Finding the strain along [110] under uniaxial stress that gives CsPbIBr2 (P4/mmm) a target transverse strain

You vary the strain along [110] under uniaxial stress for CsPbIBr2 (P4/mmm) until its transverse strain comes to -0.28 % within 0.06 %. The calculations run in GPAW with PBEsol. You can run the calculation only at -1.6, -0.8, +0.8 and +1.6 %.

A first calculation at -0.8 % gives 0.29 %. So far the result is too high. We know that a crystal that is stretched in one direction usually shrinks across it. This tells us which side to search, and the next run uses +0.8 %, which gives -0.29 %. The value is within the tolerance, and the search ends after two runs. The interpolated setting for exactly -0.28 % is about +0.772 %.